# Locating a target band gap for Ag2GePbTe4 (Ama2) by scanning the biaxial strain in the (001) plane

This work finds, by TPSS calculations with VASP 6.6.1, the biaxial strain in the (001) plane for which the band gap of Ag2GePbTe4 (Ama2) equals 0.375 eV to within 0.006 eV. The accessible settings are limited to -2.4, -1.6, -0.8 and 0 %.

A first calculation at -2.4 % returns 0.360 eV.

Here the first setting, taken from one end of the range, gave too low a result. Consequently, the search moves to -0.8 %, which gives 0.427 eV.

The results at -2.4 % and -0.8 % bracket the target. At -1.6 %, between them, the value is 0.391 eV.

Since neither -2.4 % nor -1.6 % gives a result within the tolerance, no setting is found, even though these neighbours bracket the target of 0.375 eV. The closest is -2.4 %, at 0.360 eV. By linear interpolation, the target corresponds to about -2.01 %.

Below, the runs appear in the order in which they were made.

```
strain (%)  band gap (eV)
-2.4                0.360
-0.8                0.427
-1.6                0.391
```